# Locating a prescribed shear modulus among crystals that contain gallium

The aim of this search is to find which of 10 crystals that contain gallium has a shear modulus of 17.88 GPa, within 3.00 GPa. The shear modulus is calculated for one candidate at a time with SevenNet-l3i5 in SevenNet 0.13.0.

For each candidate, the volume per atom has been determined in earlier calculations. These values are as follows.

```
candidate    structure  volume per atom (Å³)
AlGaInAs3         P3m1                25.696
GaInCdSe4          I-4                28.562
ScGaSi2O7           C2                11.171
CeGa2Ir2        I4/mmm                18.526
ScAlGaInSe6         R3                23.688
Ga2InBiO6           R3                12.348
Sc2AlGaInN5       C2/m                10.908
AlGaTeO6       P-42_1m                10.357
ZnGa4CdO8        F-43m                11.411
La2ScGaO6        Fm-3m                12.677
```

Within crystals that contain gallium, earlier results suggest that the shear modulus is mostly lower where the volume per atom is larger. The candidates are chosen with this in mind.

The search started from Ga2InBiO6, for which the calculated shear modulus is 52.57 GPa. As the value is too high, the search moved to a larger volume per atom, taking ScAlGaInSe6 (23.688 Å³). The outcome was 17.44 GPa. This crystal meets the requirement, and the search is accordingly closed.